The study seeks the biaxial strain in the (0001) plane at which SiPbN2 (P3m1) has a minimum direct gap of 1.17 eV, within 0.01 eV. We run LDA in SIESTA to find it. The crystal structures stem from an earlier PBE+D3(BJ) relaxation. Runs are available at -1, -0.5, 0, +0.5 and +1 % and at no other setting.

We start at 0 % and obtain 1.15 eV.

The result is too low. One point does not fix the direction, so we test −0.5 %, which yields 1.11 eV.

This step goes in the wrong direction. We switch to +0.5 %, on the opposite side, and obtain 1.17 eV.

This falls inside the tolerance, and no further run is needed.